Our aim was to tune the biaxial strain in the (0001) plane until the band gap of ZrSiC2 (R3m) came within 0.01 eV of 1.17 eV. All runs were done in VASP 6.6.1 with PBE. Only the settings 0, +1.5, +3 and +4.5 % were possible for the runs.

We started at +4.5 % and got 1.24 eV. The value from the first run, at the extreme setting, was too high. With only one direction left to go, we moved on to +1.5 %. This run gave 1.08 eV. A straight line through the last two runs reaches the target at about +3.2 %. The nearest setting we can use is +3 %, and it gives 1.17 eV. This meets the target of 1.17 eV within the tolerance, which ends the search.